# WMo3S8 (Pmm2): adjusting biaxial strain in the (010) plane to reach a given density

The aim is to find the biaxial strain in the (010) plane at which WMo3S8 (Pmm2) has a density of 5.377 g/cm³ to within 0.010 g/cm³, using rev-vdW-DF2 in VASP. Calculations can only be run at the following settings: 0, +1, +2 and +3 %.

Starting at +2 %, we obtain 5.461 g/cm³. At this stage the value is too high. Given that stretching a crystal usually lowers its density, the next setting is +3 %, at 5.376 g/cm³. That is within the tolerance of the target, so the search stops here. For exactly 5.377 g/cm³, interpolation between the runs suggests about +2.99 %.